Matching a wanted effective electron mass across crystals of space group Cm

Which of 14 crystals of space group Cm has an effective electron mass of 0.15 mₑ, within 0.02 mₑ? The effective electron mass is calculated with PBE in GPAW, one candidate at a time. All calculations start from structures that had been relaxed with PBEsol.

The band gap of every candidate is already known from earlier calculations. The table lists these values.

```
candidate       band gap (eV)
MnCdSeS                 0.311
Zn4Be2Se3S3             2.282
ScAl3Ga2N6              3.151
Mg3HgO4                 0.699
Zn4Be2Te3Se3            1.459
Mg5HgSe5S               1.687
Al2In3SbP4              0.840
Y2AlGaN4                1.354
Al3GaInBP6              0.534
Y2SiGeO7                4.612
AlGa7As6P2              0.904
AlGa4InAs2P4            1.295
Mg3Zn6Cd3Se4S8          1.481
ScAl2GaO6               3.816
```

Guide for the search: in earlier results for crystals of space group Cm, a larger band gap mostly came with a larger effective electron mass.

1. The first candidate is ScAl3Ga2N6, with an effective electron mass of 0.45 mₑ.
2. The value exceeds the target. A crystal with a smaller band gap is next, MnCdSeS with 0.311 eV, and it gives 0.07 mₑ.
3. A straight line through the last two results puts the target at a band gap of about 0.909 eV. Of the remaining candidates, AlGa7As6P2 comes nearest, at 0.904 eV, and gives 0.07 mₑ.
4. The result is too low. With a larger band gap of 1.687 eV, Mg5HgSe5S is next and gives 0.18 mₑ.
5. A straight line through the last two points reaches the target at a band gap near 1.473 eV. Closest among the rest is Mg3Zn6Cd3Se4S8, with 1.481 eV, giving 0.16 mₑ.

This is the crystal sought. It was found after five runs.